To find which of 13 crystals of three elements has an effective electron mass of 0.662 mₑ within 0.020 mₑ, candidates are calculated singly with PW91 in GPAW 26.7.0. All calculations use crystal structures relaxed previously with PBE.

Earlier calculations give the band gap for every candidate, as listed below.

| candidate | structure | band gap (eV) |
|---|---|---|
| AlGa3O6 | R3 | 3.020 |
| ZnCd3Se4 | Cm | 0.582 |
| SnCO4 | Cc | 1.600 |
| SiGeO4 | C222_1 | 4.270 |
| Rb2PtC2 | P-3m1 | 1.101 |
| ScAlBr6 | R-3 | 1.966 |
| YAlO3 | cubic perovskite | 2.878 |
| Li2ZnO2 | P2_1/c | 2.344 |
| Si2CO6 | C222 | 5.997 |
| SiGe5N8 | R-3m | 2.113 |
| CuAg3Br4 | P-43m | 0.540 |
| CaCN2 | R-3m | 3.606 |
| Na2PtC2 | P-3m1 | 0.339 |

Earlier data on crystals of three elements show that the effective electron mass is mostly larger where the band gap is larger. This holds for crystals of three elements and directs the search.

The first candidate is ScAlBr6, with an effective electron mass of 1.358 mₑ. Since the value is above the target, Na2PtC2 is chosen for its smaller band gap of 0.339 eV. Its result is 0.148 mₑ. The last two results, joined by a straight line, point to a band gap of about 1.030 eV. Rb2PtC2, at 1.101 eV, is the closest left and gives 0.300 mₑ. The result falls short of the target. SnCO4, whose band gap is larger at 1.600 eV, follows and gives 0.661 mₑ. This is the crystal sought. The search took four runs.